### Mean nearest-neighbour distance of Li2CdSnS4 (Pmn2_1) as a function of biaxial strain in the (001) plane

Using PET-MAD-S 1.6 in UPET 0.3.1, I searched for the biaxial strain in the (001) plane at which Li2CdSnS4 (Pmn2_1) has a mean nearest-neighbour distance of 2.4329 Å, within 0.0010 Å. Only the settings 0, +1.2, +2.4 and +3.6 % are open to calculation here.

A first calculation at 0 % gives 2.4249 Å. So far the value is too low. Since stretching a crystal usually moves its atoms apart, I moved to +2.4 %, which gives 2.4413 Å. Taking the last two runs and joining them by a straight line gives about +1.2 % for the target. Running +1.2 %, the closest available, gives 2.4332 Å. With this result the search is finished, after three runs in total.